This section concerns the pressure needed for the lattice parameter a of AgInTe2 (I-42d) to reach 6.43 Å, within a tolerance of 0.01 Å. I ran r2SCAN calculations in the unnamed code at successive settings. Calculations can be carried out only at the following settings: 0, 0.5, 1, 1.5 and 2 GPa.

The initial calculation at 0 GPa resulted in 6.52 Å. It is known that pressure usually shortens the lattice parameters. As my value so far was too high, I moved to 1 GPa, where the calculation gave 6.47 Å. A linear estimate from the last two runs places the target near 1.80 GPa. I therefore ran at 2 GPa, the closest setting available, and obtained 6.43 Å. This is close enough to 6.43 Å to fall within the tolerance, so no further runs were needed.